Screening crystals of space group Imm2 by minimum direct gap

Among 8 crystals of space group Imm2, we look for a minimum direct gap of 1.38 eV within 0.05 eV, running r2SCAN calculations in VASP 6.6.1 for one candidate at a time. Earlier calculations give the volume per atom for each candidate, as the table lists.

| candidate | volume per atom (Å³) |
|---|---|
| YScInN3 | 12.964 |
| Cd3SeS2 | 26.557 |
| Zn2SiH2O5 | 11.502 |
| LaSc3S6 | 22.439 |
| Ga3As2P | 21.865 |
| Zn5TeSeS3 | 21.827 |
| ZnCd4Te5 | 33.815 |
| LiNO2 | 9.927 |

Among crystals of space group Imm2, a larger volume per atom mostly goes with a smaller minimum direct gap, according to earlier results. The search uses this to pick candidates.

The first candidate is Zn2SiH2O5, and its minimum direct gap comes out at 4.01 eV.

Too high. We therefore turn to Cd3SeS2, whose volume per atom is larger at 26.557 Å³, and obtain 1.30 eV.

Too low. We therefore turn to LaSc3S6, whose volume per atom is smaller at 22.439 Å³, and obtain 1.38 eV.

This crystal meets the criterion, and the search closes.